Tuning the in-plane stress of Ti3CrMo2N6 (P-6) by biaxial strain in the (0001) plane

Target: an in-plane stress of -9.58 GPa for Ti3CrMo2N6 (P-6), within 0.90 GPa. The setting varied is biaxial strain in the (0001) plane, and the in-plane stress is calculated with PBEsol using VASP 6.6.1. Runs are available only at -1.5, -0.75, +0.75 and +1.5 %.

Starting at +1.5 % yields 9.03 GPa.

The value so far is too high. Since more stretching needs more tensile stress, the next run moves to -0.75 %, which gives -4.82 GPa.

A straight line through the last two runs reaches the target at about -1.52 %. The nearest available setting is -1.5 %, which gives -9.81 GPa.

That is within tolerance of the target, so the search stops here.